Calculations with WC in FLEUR are made, candidate by candidate, to find which of 13 crystals of space group I4/mmm that contain oxygen reaches a minimum direct gap of 3.04 eV within 0.09 eV. Before these calculations, the structures were relaxed with r2SCAN. Values of mean atomic mass, already known, are tabulated for the candidates below.

```json
[
  {"candidate": "Sr2TiO4", "mean atomic mass (u)": 41.01},
  {"candidate": "Ca4Bi2O", "mean atomic mass (u)": 84.90},
  {"candidate": "Zr2Pb3O7", "mean atomic mass (u)": 76.34},
  {"candidate": "Zr2HfO6", "mean atomic mass (u)": 50.77},
  {"candidate": "CaO2", "mean atomic mass (u)": 24.03},
  {"candidate": "Sr3Zr2O7", "mean atomic mass (u)": 46.44},
  {"candidate": "Ba2SnO4", "mean atomic mass (u)": 65.34},
  {"candidate": "BaO2", "mean atomic mass (u)": 56.44},
  {"candidate": "Ca2SiO4", "mean atomic mass (u)": 24.61},
  {"candidate": "Ba3In2O6", "mean atomic mass (u)": 67.06},
  {"candidate": "Zr2TiO6", "mean atomic mass (u)": 36.26},
  {"candidate": "Ba2ZrO4", "mean atomic mass (u)": 61.41},
  {"candidate": "Mg4ZnO5", "mean atomic mass (u)": 24.26}
]
```

For crystals of space group I4/mmm that contain oxygen, earlier results indicate that the minimum direct gap is mostly smaller where the mean atomic mass is higher. Candidates are chosen accordingly.

Calculation of the first candidate, Ca2SiO4, yields 5.05 eV. With the result too high, Ba2ZrO4 is calculated next, as its mean atomic mass of 61.41 u is higher. The value obtained is 3.19 eV. From a straight line through the two most recent points, a mean atomic mass of about 64.38 u is expected to meet the target. Among those left, Ba2SnO4 (65.34 u) is nearest, and its result is 3.06 eV. This is the crystal that was looked for. The search is concluded after three runs.